We want to find the biaxial strain in the (001) plane at which Ni2Pd2Si3Ge (Pm) has a mean nearest-neighbour distance of 2.363 Å, to within 0.001 Å. The calculations use PBEsol in GPAW. Only the settings 0, +1, +2 and +3 % can actually be computed here.

We start at 0 % and get 2.351 Å. The current value is too low. From physics, stretching a crystal usually moves its atoms apart, so the search moves on to +2 %. The result is 2.358 Å.

Drawing a straight line through the last two results, we expect the target at about +3.4 %. At +3 %, the nearest setting we can use, the result is 2.363 Å. The run at +3 % gives 2.363 Å, close enough to 2.363 Å, and we stop after three runs.